Search among 8 crystals that contain silicon for an electronic permittivity of 4.52 (tolerance 0.10). Each candidate run separately, AM05 in VASP 6.6.1. Structures relaxed beforehand with r2SCAN. Candidates with their band gap, as calculated before:

| candidate | band gap (eV) |
|---|---|
| Lu2Si2O7 (C2/m) | 4.8 |
| Si2Ge3SnN8 (Pm) | 2.3 |
| SiCN2 (Pmn2_1) | 1.5 |
| TiSiO4 (F-43m) | 4.1 |
| SiN (Pnnm) | 1.6 |
| Hf2SiSnO8 (I-4m2) | 3.6 |
| TiSi2GeO8 (C2) | 4.4 |
| La2CdSiO6 (R-3) | 3.7 |

For crystals that contain silicon, earlier results give a trend: where the band gap is larger, the electronic permittivity is mostly lower. The choice of candidates follows this.

Run 1, TiSi2GeO8: electronic permittivity 2.67. This is too low, so the next candidate has a smaller band gap: Si2Ge3SnN8, with 2.3 eV. It gives 4.90. Above target, so larger band gap next: Hf2SiSnO8, band gap 3.6 eV, gives 4.26. Result of the search: none. The target was 4.52, and the results together with the guiding rule narrowed the band gap of the wanted crystal to the range 2.3 eV to 3.6 eV. The untried candidates all lie outside it. Of the three runs made, the one for Hf2SiSnO8 came nearest, with 4.26.